# Matching a target surface energy within a set of films that contain caesium

In this protocol the surface energy of 15 films that contain caesium is calculated one crystal after the other with r2SCAN in VASP until one of them reaches 0.20 J/m² within 0.01 J/m².

Values of the mean nearest-neighbour distance from earlier calculations are available for all candidates and are listed below.

| candidate | crystal structure | film | mean nearest-neighbour distance (Å) |
|---|---|---|---|
| CsYHgSe3(110) | Cmcm | 12.2 Å | 2.82 |
| Cs2S3(100) | Cmc2_1 | 11.4 Å | 2.62 |
| CsBaI3(010) | Pnma | 5.2 Å | 3.45 |
| Cs2ZrI6(111) | Fm-3m | 20.0 Å | 3.15 |
| Cs2PdI6(100) | I4/mmm | 17.7 Å | 2.98 |
| Cs2Te3(110) | Cmc2_1 | 13.7 Å | 3.20 |
| Cs2MgCdBr6(10-10) | P-3m1 | 19.7 Å | 2.91 |
| CsTlICl(110) | P4mm | 6.8 Å | 3.12 |
| CsGaS2(001) | C2/c | 8.3 Å | 2.54 |
| Cs2SnI6(111) | Fm-3m | 6.7 Å | 3.13 |
| Cs2TeI6(111) | Fm-3m | 13.4 Å | 3.21 |
| Cs2O(11-20) | R-3m | 14.4 Å | 2.75 |
| CsKF2(110) | P4/mmm | 5.7 Å | 2.70 |
| CsAuO(100) | Cmcm | 11.6 Å | 2.31 |
| CsReO4(001) | I4_1/amd | 14.7 Å | 1.96 |

Since earlier results for films that contain caesium show a lower surface energy mostly accompanying a larger mean nearest-neighbour distance, this relation serves as a guide in the search.

The calculation for CsAuO(100), the first candidate, yields 0.24 J/m². The result is above the target, so we continue with CsGaS2(001), a candidate with a larger mean nearest-neighbour distance (2.54 Å), and obtain 0.44 J/m². Contrary to the guiding rule, CsGaS2(001) moved the result away from the target, indicating that more than the mean nearest-neighbour distance is involved. We continue with the remaining candidates. To bring the value down toward the target, a crystal with a larger mean nearest-neighbour distance is chosen next: CsBaI3(010), at 3.45 Å, which gives 0.14 J/m². The straight line through the last two results hits the target near 3.27 Å in mean nearest-neighbour distance. Of the crystals left, Cs2TeI6(111) is nearest, with 3.21 Å. It comes out at 0.06 J/m². For Cs2TeI6(111) the result departs from the target instead of approaching it, so the mean nearest-neighbour distance cannot be all that matters. The search goes on from here. To raise the value toward the target, a crystal with a smaller mean nearest-neighbour distance is chosen next: CsKF2(110), at 2.70 Å, which gives 0.13 J/m². Since the result lies below the target, we turn to a crystal with a smaller mean nearest-neighbour distance, namely Cs2S3(100) at 2.62 Å. It gives 0.20 J/m². This lies within the tolerance around the target of 0.20 J/m², so this crystal is the one sought, found after six runs.